Here the band gap of Sb2Se3 (single layer) should come out at 0.796 eV, within 0.030 eV. The unknown is the share of Sb replaced by Bi. We search for it with PBEsol runs in VASP 6.6.1. Bear in mind that the runs are limited to 0, 16.7, 66.7, 83.3 and 100 %.

A first calculation at 83.3 % gives 0.714 eV. The result lies below the target, and one run gives no direction. So we also run at 16.7 %, which gives 0.526 eV. That took us further from the target. A run on the other side, at 100 %, gives 0.841 eV. Here no setting is good enough. The target, 0.796 eV, lies between the results for 83.3 % and 100 %, which are neighbours. Both are outside the tolerance. Of the two, 100 % comes closest with 0.841 eV. Interpolating linearly, the target would be reached at about 94 %.